Notes on strain along [0001] under uniaxial stress and the target volume per atom of GaInAsP (R3m)

The volume per atom of GaInAsP (R3m) should come to 24.142 Å³ (tolerance 0.010 Å³). The strain along [0001] under uniaxial stress is varied, and each setting is calculated with PBEsol in VASP. The available settings are -0.75, 0, +0.75 and +1.5 %, and no others can be run.

Run 1, at +1.5 %, yields 24.238 Å³.

Stretching a crystal usually gives it more volume. With the value too high, that points to 0 % as the next setting. Result: 24.048 Å³.

On a linear estimate the target lies at about +0.74 %. The closest setting that can be run is +0.75 %: 24.140 Å³.

This meets the target of 24.142 Å³. Search ends.

In the order they were carried out, the runs were as follows.

| strain (%) | volume per atom (Å³) |
|---|---|
| 1.5 | 24.238 |
| 0 | 24.048 |
| 0.75 | 24.140 |